We ask at which strain along [001] under uniaxial stress the mean nearest-neighbour distance of TiNbV2O8 (Cmm2) reaches 1.917 Å, within 0.001 Å, and answer this with PBEsol calculations in Quantum ESPRESSO. Runs are available at -3, -2, -1 and 0 % and at no other settings.

The first run, at 0 %, gives 1.908 Å.

Because the first run was already at a limit of the range and came out too low, the remaining choices all fall on one side. -1 % was next in line and produced 1.911 Å.

Following a straight line through the two most recent runs, we expect the target around -3.0 %. At -3 %, the nearest available setting, we obtain 1.917 Å.

This meets the target of 1.917 Å within the tolerance, which concludes the search.